To find which of 12 crystals that contain aluminium reaches an elastic constant C44 of 94.1 GPa (within 4.0 GPa), candidates were run one by one with SevenNet-l3i5+D3(BJ) in SevenNet. Known values of the formation energy, from earlier calculations, are as follows.

\begin{tabular}{lr}
\hline
candidate & formation energy (eV/atom) \\
\hline
Zn2AlIn3O8 (R-3m) & -1.81 \\
ScAl3O6 (R3) & -3.19 \\
Al4TeSeS2 (P3m1) & -0.65 \\
LuScAl2O6 (P-3m1) & -3.37 \\
YAl3O6 (R3) & -3.16 \\
GaAlN2 (P3m1) & -1.07 \\
Sr2NbAlO6 (P4/mmm) & -2.99 \\
AlIn3O6 (R3) & -1.97 \\
RbHf2AlO6 (P4/mmm) & -2.96 \\
Ca4Al6SO12 (I-43m) & -3.03 \\
Al4In4Sb4AsP3 (R3m) & -0.18 \\
AlAgS2 (I-42d) & -0.82 \\
\hline
\end{tabular}

As earlier results for crystals that contain aluminium show, a higher formation energy usually means a lower elastic constant C44. Candidates are chosen with this in mind.

AlAgS2 was calculated first and gives 12.0 GPa.

Next, Ca4Al6SO12, picked for its lower formation energy of -3.03 eV/atom because the last value was too low. It returns 35.7 GPa.

With the result too low, the search moves to LuScAl2O6, whose formation energy is -3.37 eV/atom, a lower value. It yields 135.9 GPa.

The next choice follows a straight line through the last two results, which reaches the target at a formation energy near -3.23 eV/atom. Nearest remaining is ScAl3O6 (-3.19 eV/atom), with 114.9 GPa.

Too high. Moving to a higher formation energy, the next candidate is YAl3O6 (-3.16 eV/atom), which gives 95.2 GPa.

Target of 94.1 GPa met. This crystal is the one the search was after.